Calculations with PET-OMat-S in UPET serve to establish the biaxial strain in the (11-20) plane at which Si3Ge4Sn (P3m1) attains a mean nearest-neighbour distance of 2.470 Å, within 0.001 Å. The available runs are restricted to the settings -1, -0.5, 0, +0.5 and +1 %.

At 0 %, the first run yields 2.458 Å.

It is known that stretching a crystal usually moves its atoms apart. With the present value too low, the appropriate next setting is +0.5 %, and it gives 2.464 Å.

A linear estimate from the last two runs places the target near +1.00 %. The closest setting available, +1 %, yields 2.470 Å.

The value is within the tolerance of the target, so the search stops here, after three runs in total.